### Searching crystals of space group Pm for a target band gap

Using MS2 in GPAW, we go through 11 crystals of space group Pm one by one, looking for a band gap of 1.711 eV within 0.060 eV. The crystal structures used here had been relaxed beforehand with rev-vdW-DF2.

The mean atomic mass of each candidate is known beforehand and is shown below.

| candidate | mean atomic mass (u) |
|---|---|
| Ge4TeSeS2 | 70.15 |
| Ge4TeSe2S | 76.02 |
| Ge5Sn3TeSe7 | 87.48 |
| GeSnSeS | 75.59 |
| SiAs2TeO8 | 36.13 |
| NbFeTe4 | 109.86 |
| GeSnTeSe | 99.48 |
| Pb4TeSeS2 | 137.44 |
| WMo3Te4S4 | 92.53 |
| Sn4TeSeS2 | 93.19 |
| MoSiAs2O8 | 33.49 |

Among crystals of space group Pm, a higher mean atomic mass has mostly gone with a smaller band gap in earlier results. We use that to guide the choice.

To start, we calculate GeSnTeSe and get 0.311 eV. Below the target. MoSiAs2O8 has a lower mean atomic mass, 33.49 u, and gives 1.759 eV. So this is the one, and no further candidates need checking.